### Films that contain silicon: looking for a suitable ionisation energy

Among 9 films that contain silicon, the aim was to find one whose ionisation energy is 4.641 eV, give or take 0.040 eV. Each candidate was calculated in turn with r2SCAN, using VASP. Bear in mind that the structures were relaxed with a different method, PBE, before these runs.

The table below gives the band gap for each candidate, taken from earlier calculations.

| candidate | crystal structure | film | band gap (eV) |
|---|---|---|---|
| HfSiC2(11-20) | R3m | 9.9 Å | 1.00 |
| Si5S2O8(001) | – | 9 Å, S at the surface | 3.33 |
| Si2Ge2SnC(010) | Cm | 7.4 Å | 0.40 |
| Si3Ge(001) | C2/m | 6.7 Å, H-capped | 1.90 |
| SiGe(110) | zinc blende | 11.9 Å, H-capped | 1.26 |
| ZnSiN2(11-20) | R3m | 9.3 Å | 1.45 |
| Si3H(111) | – | 10 Å, H-capped, H at the surface | 1.37 |
| SiSn(100) | Pmm2 | 14.9 Å, H-capped | 0.94 |
| Si4GeSn(010) | Imm2 | 8.1 Å, H-capped | 1.10 |

Within films that contain silicon, earlier results point to a higher ionisation energy for those with a larger band gap in most cases, so I used that as a guide.

First up was SiSn(100), at 4.593 eV.

That is too low, so the next candidate had a larger band gap: Si4GeSn(010), at 1.10 eV. It gave 4.648 eV.

This crystal fits the target, so no further candidates needed checking.